Finding the pressure that gives Ni6Ge2P (P-62m) a chosen mean nearest-neighbour distance

Using UPET 0.3.1 with PET-MAD-S 1.6, we search for the pressure at which Ni6Ge2P (P-62m) reaches a mean nearest-neighbour distance of 2.260 Å, within 0.001 Å. Calculations are available only at the following settings: 0, 2, 4 and 6 GPa.

At 0 GPa, the first calculation gives 2.278 Å. The value so far is too high. Since pressure usually brings the atoms closer together, the next setting should lie on the side this indicates, so we try 2 GPa. It gives 2.271 Å. From a straight line through the two most recent results, the target lies at about 5.1 GPa. So the next run is at 6 GPa, the nearest available setting. It gives 2.259 Å. At 6 GPa we obtain 2.259 Å, which meets the target. In total the search needed three runs.